Using PBE in the unnamed plane-wave code, I searched for the pressure at which the lattice parameter b of Na4SiGeO6 (Cm) equals 10.655 Å, within a tolerance of 0.020 Å. The calculations can only be carried out at 0, 3, 6 and 9 GPa, so the answer is limited to these settings.

At 0 GPa, the first calculation gave 10.791 Å. It is known that pressure usually shortens the lattice parameters. As the value was too high, the next run used 6 GPa, and the result was 10.553 Å. A linear estimate based on the last two runs gives about 3.4 GPa, so I took the nearest available setting, 3 GPa. It gave 10.655 Å. As this is within the tolerance, no further runs were needed. The search took three runs in total.